Target: a basal-plane phonon-limited resistivity at 300 K of 58.05 μΩ cm, within 1.00 μΩ cm, among 11 crystals that contain aluminium. Each candidate is calculated with PBEsol in the unnamed plane-wave code, one after the other. Earlier calculations provide the Fermi velocity for the candidates as follows.

| candidate | structure | mean Fermi velocity (×10⁵ m/s) |
|---|---|---|
| TiAl | P4/mmm | 3.7 |
| AlNiCu2 | P4/mmm | 5.5 |
| NbAlC | R3m | 5.7 |
| NbAlPC | P3m1 | 5.4 |
| TaAlC2 | R-3m | 7.6 |
| AlNiAg | I4mm | 7.3 |
| TiAl2Rh | P4/mmm | 3.8 |
| AlNi | P4/mmm | 7.1 |
| AlCuRu2 | I-4m2 | 2.6 |
| AlCuPt2 | P3m1 | 6.2 |
| AlCuAgIr | P3m1 | 6.7 |

In crystals that contain aluminium, the basal-plane phonon-limited resistivity at 300 K is mostly lower when the Fermi velocity is higher, as earlier results show. The search uses this trend to pick candidates. First calculated is AlNi. Its basal-plane phonon-limited resistivity at 300 K comes out as 5.58 μΩ cm. To raise the result, the search moves to a lower Fermi velocity, choosing AlCuRu2 (2.6 ×10⁵ m/s). Its result is 58.53 μΩ cm. The result is close enough to the target, and the search stops at this crystal.